Determination of the share of Ga replaced by In giving a set lattice parameter a for Ga5As3P2 (Imm2)

Task: find the share of Ga replaced by In at which Ga5As3P2 (Imm2) has a lattice parameter a of 4.0486 Å (tolerance 0.0200 Å). Method: PBEsol, in VASP. Given: calculations can be carried out at 0, 40, 60, 80 and 100 % and at no intermediate or further setting.

First result, at 80 %, is 4.1853 Å.

The result exceeds the target. To find the direction, a second run is made at 60 %, giving 4.1036 Å.

The last two runs, joined by a straight line, put the target near 47 %. Run at 40 %, the closest available: 4.0549 Å.

This is within the tolerance, and the search ends.

Table of runs, in the order performed:

```
share replaced (%)   a (Å)
80                  4.1853
60                  4.1036
40                  4.0549
```